This search looks for the thickness of a film with (11-20) faces at which the surface energy of LiAlO2 (R-3m) equals 2.202 J/m², with a tolerance of 0.004 J/m². The calculations are done with PBEsol in VASP. Runs can be performed at 5.6, 8.4, 11.2 and 14 Å and at no other settings.

A first calculation at 14 Å yields 2.214 J/m². A value too high at the extreme setting leaves settings on one side only. Of these, 11.2 Å comes next. Its result is 2.212 J/m². The target has not yet been reached in this direction, so 5.6 Å, further along, is tried next and gives 2.122 J/m². The target lies between the results at 5.6 Å and 11.2 Å. The next run, at 8.4 Å, gives 2.201 J/m². This meets the tolerance. The search is complete.